Screening crystals that contain hafnium by band gap

The question was which of 10 crystals that contain hafnium has a band gap of 5.282 eV, to within 0.200 eV. I calculated the band gap for one candidate at a time with HSE06 in VASP 6.6.1. I should mention that the crystal structures were relaxed beforehand with r2SCAN, not with the method used here.

We already have the mean atomic mass for all of them, as listed here.

\begin{tabular}{lrr}
\hline
candidate & structure & mean atomic mass (u) \\
\hline
ZrHfSe4 & Pc & 97.6 \\
HfTi3O8 & R-3m & 37.5 \\
Hf3GeO8 & Immm & 61.3 \\
Cs2HfI6 & Fm-3m & 134.0 \\
Hf3TiO8 & Cmmm & 59.3 \\
ZrHfO4 & P2\_1 & 55.6 \\
ZrHf3Se8 & Pmmm & 104.9 \\
HfS2 & P2\_1/c & 80.9 \\
ZrHf2GeO8 & P2 & 54.1 \\
MgHfO3 & P4mm & 50.2 \\
\hline
\end{tabular}

Past results for crystals that contain hafnium show the mean atomic mass and band gap moving in opposite directions for the most part, with a higher mean atomic mass generally meaning a smaller band gap. That shaped the order of the search.

The first candidate was ZrHf2GeO8, with a band gap of 5.566 eV.

With the result too high, I turned to Hf3TiO8, which has a higher mean atomic mass (59.3 u), and obtained 3.219 eV.

Since the result is below the target, I picked ZrHfO4, whose mean atomic mass is lower, at 55.6 u. It came out at 5.351 eV.

This crystal fits the target, so no further candidates needed checking.